I searched for the strain along [001] under uniaxial stress that gave Ga3SbAsP (Imm2) a volume per atom of 23.69 Å³ within 0.02 Å³, calculating each setting with PET-MAD-S 1.6 in UPET 0.3.1. I was limited to runs at -1.2, 0, +1.2 and +2.4 %, so no intermediate settings were tried.

Starting at 0 %, I got 23.80 Å³. Since stretching a crystal usually gives it more volume and the current value was too high, the next run went to −1.2 %. That run gave 23.70 Å³. With that run inside the tolerance, the search was complete after two runs.